### Search over biaxial strain in the (001) plane for a target density of Ca2SiO4 (Pnma)

This section finds the biaxial strain in the (001) plane giving Ca2SiO4 (Pnma) a density of 2.99 g/cm³, within 0.01 g/cm³, using PBEsol calculations in VASP. The permitted settings are -4.5, -3, -1.5 and 0 %. No other values can be requested.

Run 1: -4.5 %, result 3.17 g/cm³. -3 % is chosen next. The value so far is too high, and stretching a crystal usually lowers its density. The run with -3 % gives 3.11 g/cm³.

From the last two points, a straight line predicts the target at about 0.0 %. Running at 0 %, the nearest available value, gives 2.99 g/cm³. This is within the tolerance, and the search ends.